For WSe2 (P6_3/mmc), we look for the biaxial strain in the (0001) plane that brings the minimum direct gap to 1.76 eV, within 0.02 eV. The runs are done with r2SCAN+rVV10 in VASP. Runs can only be done at -1.2, 0, +1.2 and +2.4 %. Nothing in between is available.

The first run, at 0 %, gives 1.61 eV.
This is too low, and a single run does not show which way to go. A second run at +2.4 % gives 1.33 eV.
A straight line through the last two runs reaches the target at about -1.3 %. The nearest available setting is -1.2 %, which gives 1.77 eV.
This meets the tolerance, which ends the search after three runs.

All runs from this section appear below in the order of calculation.

| strain (%) | minimum direct gap (eV) |
|---|---|
| 0 | 1.61 |
| 2.4 | 1.33 |
| -1.2 | 1.77 |